The search seeks, among 14 crystals of three elements, one with an effective hole mass of 0.753 mₑ to within 0.090 mₑ, calculating each candidate in turn with PBEsol+D3 in GPAW. The crystal structures were relaxed beforehand with PBE. From earlier calculations, the candidates have the following minimum direct gaps.

| candidate | structure | minimum direct gap (eV) |
|---|---|---|
| Al2TeO6 | Cmmm | 0.434 |
| Si2P2O | Cmc2_1 | 1.733 |
| Al4SbAs3 | Cm | 0.910 |
| Si2As2O | Cmc2_1 | 1.441 |
| Cu3Ag3N2 | P-4m2 | 0.516 |
| Si3Ge3N8 | Imm2 | 1.999 |
| LiBeSb | P6_3/mmc | 1.849 |
| Ga2CdSe4 | I-4 | 1.253 |
| Zn2CdTe3 | P3m1 | 0.626 |
| LiBeAs | P6_3/mmc | 2.330 |
| SiP2O7 | P6_3/m | 5.829 |
| AlIn2N3 | I-4m2 | 0.362 |
| CaMgC4 | Cm | 2.886 |
| AlIn2P3 | I-4m2 | 1.060 |

The choice is guided by earlier results for crystals of three elements, in which the effective hole mass is mostly larger where the minimum direct gap is larger.

AlIn2N3 is taken first and gives 0.146 mₑ. Since the value is too low, AlIn2P3 follows, with its larger minimum direct gap of 1.060 eV. The result is 0.188 mₑ. To raise the result, Si2P2O, with a larger minimum direct gap of 1.733 eV, is calculated next: 0.870 mₑ. The last two results, joined by a straight line, point to a minimum direct gap near 1.618 eV. Among those left, Si2As2O at 1.441 eV is closest, and it gives 0.804 mₑ. Si2As2O meets the target of 0.753 mₑ with 0.804 mₑ, after four runs.